I want the biaxial strain in the (0001) plane at which LaMg2Te3F (P-6m2) has a minimum direct gap of 1.32 eV, to within 0.01 eV. To find it, I run PBEsol calculations in Quantum ESPRESSO. The settings available to me are 0, +0.8, +1.6 and +2.4 %, and nothing in between.

The first run, at 0 %, gives 1.40 eV. Starting from the extreme setting gave a value that is too high, so I move inward to +0.8 %. The result is 1.36 eV. The straight line through the last two runs crosses the target at about +1.60 %. I therefore calculate at +1.6 %, the nearest setting, which yields 1.32 eV. With this I have met the target of 1.32 eV after three runs.